We ask at which biaxial strain in the (001) plane the volume per atom of Sr2ZrHfO6 (I4/m) reaches 13.85 Å³, within 0.02 Å³, and answer with CHGNet 0.3.0 calculations in the chgnet package. Here the calculation accepts only a few settings, namely -1.5, -1, -0.5 and 0 %.

Our first setting is 0 %. It gives 14.14 Å³. The value so far is too high. Since stretching a crystal usually gives it more volume, we move to -1 %, which gives 13.93 Å³. The last two runs, joined by a straight line, put the target at about -1.38 %. We take -1.5 % as the nearest setting and find 13.84 Å³. The result matches 13.85 Å³ within the tolerance, which ends the search.